Calculations with PBEsol in GPAW, done for one candidate at a time, are used to find which of 11 crystals that contain iodine has a Fermi velocity of 7.43 ×10⁵ m/s, within 0.20 ×10⁵ m/s.

The mean atomic mass, already known, is listed for each candidate below.

| candidate | mean atomic mass (u) |
|---|---|
| AuAsPI (Pmm2) | 107.4 |
| Cd2AsI (R-3m) | 106.7 |
| Cu2IN (C2) | 67.0 |
| Co2IN (P-4m2) | 64.7 |
| Mn2PI (P3m1) | 66.9 |
| AgAsPI (Pmm2) | 85.2 |
| LuI2 (fluorite) | 142.9 |
| CuAsPI (Pmm2) | 74.1 |
| Co2IN (P3m1) | 64.7 |
| Ni2AsI (R3m) | 79.8 |
| RbI3 (I4/mmm) | 116.5 |

Since earlier results for crystals that contain iodine show a higher Fermi velocity mostly where the mean atomic mass is higher, the candidates are chosen with this in mind.

The search begins with Ni2AsI, which gives 3.76 ×10⁵ m/s. Since the result is too low, the next candidate has a higher mean atomic mass. AuAsPI, with 107.4 u, gives 7.35 ×10⁵ m/s. This is the crystal that was looked for, and the search ends here.